Among 9 films that contain silicon, which one has a work function of 4.37 eV, to within 0.04 eV? Each candidate is calculated in turn with PBE, using VASP 6.6.1. The table below lists the mean nearest-neighbour distance of every candidate, taken from earlier calculations.

```json
[
  {"candidate": "Ni2Si(100)", "crystal structure": "Pnma", "film": "7.5 Å", "mean nearest-neighbour distance (Å)": 2.312},
  {"candidate": "NiRh3Si4(010)", "crystal structure": "–", "film": "9 Å, Ni at the surface", "mean nearest-neighbour distance (Å)": 2.349},
  {"candidate": "TiSi(010)", "crystal structure": "Cmmm", "film": "10.5 Å", "mean nearest-neighbour distance (Å)": 2.633},
  {"candidate": "Si2Ge3Pb(100)", "crystal structure": "I-4m2", "film": "4.1 Å", "mean nearest-neighbour distance (Å)": 2.546},
  {"candidate": "Ta2NbSi6(001)", "crystal structure": "C222", "film": "19.8 Å", "mean nearest-neighbour distance (Å)": 2.590},
  {"candidate": "YSi(100)", "crystal structure": "Cmcm", "film": "8.6 Å", "mean nearest-neighbour distance (Å)": 2.697},
  {"candidate": "NiPtSiGe(100)", "crystal structure": "Pmn2_1", "film": "7.1 Å", "mean nearest-neighbour distance (Å)": 2.354},
  {"candidate": "SiC(010)", "crystal structure": "Cm", "film": "5.6 Å", "mean nearest-neighbour distance (Å)": 1.688},
  {"candidate": "TiPdSi2(010)", "crystal structure": "P2_1/m", "film": "5.3 Å", "mean nearest-neighbour distance (Å)": 2.445}
]
```

In earlier results for films that contain silicon, crystals with a larger mean nearest-neighbour distance have usually had a smaller work function. The search makes use of this trend.

First, TiSi(010) is calculated, giving a work function of 3.65 eV.

Since the value is too low, we try Ni2Si(100), whose mean nearest-neighbour distance is smaller at 2.312 Å. The result is 4.67 eV.

A straight line through the last two results puts the target at a mean nearest-neighbour distance of about 2.406 Å. Of the remaining candidates, TiPdSi2(010) comes nearest (2.445 Å), and it gives 4.35 eV.

That is within the tolerance, so the search ends here after three runs.